# Identification of a crystal with the required linear thermal expansion coefficient at 300 K among crystals that contain tin

From 11 crystals that contain tin, a crystal with a linear thermal expansion coefficient at 300 K of 3.10 ×10⁻⁶/K, within 0.70 ×10⁻⁶/K, is to be found. Candidates are calculated singly with PET-OMAD-S in UPET.

From previous calculations, the Debye temperature is available for each candidate. These values are given below.

\begin{tabular}{lrr}
\hline
candidate & structure & elastic Debye temperature (K) \\
\hline
CdSnSe2 & R-3m & 213 \\
Li2CuSn & F-43m & 316 \\
Mg2Sn & antifluorite & 277 \\
NiCuSn & I4/mmm & 310 \\
Si3Sn & P3m1 & 367 \\
Rb2HgSnTe4 & I-42m & 122 \\
SrGaSnH & P3m1 & 269 \\
Mg2Cu2SnSb & P-4m2 & 314 \\
Zr3Sn & Pm-3n & 249 \\
Hf3TiNi4Sn4 & P-43m & 334 \\
TiSnS4 & I-4 & 185 \\
\hline
\end{tabular}

In choosing among the candidates, use is made of the observation that, for crystals that contain tin, a higher Debye temperature mostly goes with a smaller linear thermal expansion coefficient at 300 K. The first candidate is Mg2Sn, with a linear thermal expansion coefficient at 300 K of 17.34 ×10⁻⁶/K. The result is too high. Si3Sn, whose Debye temperature is higher at 367 K, follows and gives 2.83 ×10⁻⁶/K. The search ends with Si3Sn, whose value of 2.83 ×10⁻⁶/K meets the target of 3.10 ×10⁻⁶/K after two runs.